Task: determine the biaxial strain in the (0001) plane for which the volume per atom of GaGe2SbTe5 (P3m1) equals 28.64 Å³ to within 0.04 Å³, using rev-vdW-DF2 calculations in Quantum ESPRESSO. Only -1.5, -0.75, 0, +0.75 and +1.5 % may be used as settings for the runs.

We start at +0.75 % and obtain 28.46 Å³. The current result is too low. Given that stretching a crystal usually gives it more volume, +1.5 % is the sensible next choice, and it yields 28.62 Å³. That lies within the tolerance, and the search is complete after two runs.